# Candidates from crystals of space group I4/mmm with a target maximum zone-centre phonon frequency without LO shift

The aim is to find, among 13 crystals of space group I4/mmm, one with a maximum zone-centre phonon frequency without LO shift of 363.50 cm⁻¹, within 20.00 cm⁻¹. Candidates are calculated one by one with optB88-vdW in SIESTA. Candidates and their mean nearest-neighbour distance, from prior calculations:

| candidate | mean nearest-neighbour distance (Å) |
|---|---|
| Co2NiSi6 | 2.3335 |
| WSi2 | 2.6243 |
| NbSi2 | 2.7215 |
| Ba2HfO4 | 2.2601 |
| TaSi2 | 2.7150 |
| K2SrSb2O7 | 2.1698 |
| Al3Mo | 2.7059 |
| NiIr2Si6 | 2.4400 |
| BaMo2As2 | 2.7729 |
| MnAu2 | 2.7734 |
| TaAl3 | 2.7380 |
| CsO2 | 1.8939 |
| VSi2 | 2.5774 |

The choice follows a trend seen in earlier results for crystals of space group I4/mmm: where the mean nearest-neighbour distance is larger, the maximum zone-centre phonon frequency without LO shift is mostly lower.

The first candidate is NbSi2, with a calculated maximum zone-centre phonon frequency without LO shift of 314.30 cm⁻¹. Too low. The next choice is WSi2, whose mean nearest-neighbour distance is smaller at 2.6243 Å. It yields 425.10 cm⁻¹. The straight line through the last two results reaches the target at a mean nearest-neighbour distance of about 2.6783 Å, and Al3Mo (2.7059 Å) is closest among those left. It gives 359.18 cm⁻¹. This is the crystal sought, and the search ends.